The aim is to find, among 8 crystals of space group I-42d, one with an effective electron mass of 0.81 mₑ (tolerance 0.03 mₑ). Candidates are calculated one by one using mBJ in VASP. The crystal structures had been relaxed beforehand with HSE06, not with the method used for these calculations.

The table below lists the band gap of each candidate, taken from earlier calculations.

| candidate | band gap (eV) |
|---|---|
| GeSe2 | 2.5 |
| Ga2GeS | 1.5 |
| SnS2 | 3.0 |
| MgCN2 | 6.2 |
| ZnCN2 | 5.2 |
| AlAuS2 | 1.7 |
| AlAgTe2 | 2.0 |
| SnSe2 | 2.2 |

Among crystals of space group I-42d, a larger band gap has mostly gone with a larger effective electron mass in earlier results. The search used this as a guide. The first candidate is ZnCN2, with an effective electron mass of 0.86 mₑ. As the result exceeds the target, the next candidate has a smaller band gap. GeSe2 (2.5 eV) yields 0.81 mₑ. As this is close enough to the target of 0.81 mₑ, no further crystals were examined.